The aim of this search is to find the biaxial strain in the (001) plane at which the density of MnGa2Hg2 (Fmmm) reaches 10.12 g/cm³, within 0.03 g/cm³. Each setting is checked by a calculation with PBEsol in GPAW. Calculations are limited to a fixed set of settings, namely -3.6, -2.4, -1.2 and 0 %.

The first run, at 0 %, gives 10.01 g/cm³. It is known that stretching a crystal usually lowers its density. With the value so far too low, the workflow continues on the side this indicates and calculates -1.2 %, which yields 10.18 g/cm³. No available setting meets the tolerance. The target of 10.12 g/cm³ lies between the results of the neighbouring settings -1.2 % and 0 %, but both miss it by too much. Of the two, -1.2 % comes closest with 10.18 g/cm³, and linear interpolation places the target at roughly -0.8 %.